Among 12 crystals that contain gallium, the aim is one with a formation energy of −0.2510 eV/atom, give or take 0.0100 eV/atom. The formation energy is calculated with PBE+D3(BJ) in GPAW for one candidate after another.

Previous calculations supply the mean nearest-neighbour distance for all of the candidates, collected here.

```
candidate	mean nearest-neighbour distance (Å)
Ga2TeSe (P-6m2)	2.5166
Ga6SeS5 (Cm)	2.3689
GaTlSeS (P-6m2)	2.5352
VGaSe2S2 (Pm)	2.3925
Ga2TeS (P-6m2)	2.4789
GaInS2 (P-6m2)	2.4449
GaInTe2 (P-3m1)	2.6896
GaSbTe2S (R3m)	2.7945
Ga4Se3S (P-6m2)	2.4439
Ga3InSe4 (P1)	2.5148
GaIn3Se4 (P1)	2.5949
GaIn3TeSeS2 (P3m1)	2.5948
```

Earlier results for crystals that contain gallium show that those with a larger mean nearest-neighbour distance mostly have a higher formation energy as well, which helps guide the choice.

To begin, Ga2TeS is calculated. Its formation energy is −0.4599 eV/atom. To bring the value up, a crystal with a larger mean nearest-neighbour distance is chosen: GaIn3Se4, at 2.5949 Å. It gives −0.4837 eV/atom. That result for GaIn3Se4 does not fit the rule of thumb, showing that more than mean nearest-neighbour distance is at play. More candidates remain to be tried. Since the value is below the target, GaSbTe2S follows, its mean nearest-neighbour distance of 2.7945 Å being larger. It returns −0.2448 eV/atom. That meets the target: GaSbTe2S gives −0.2448 eV/atom, after three runs in all.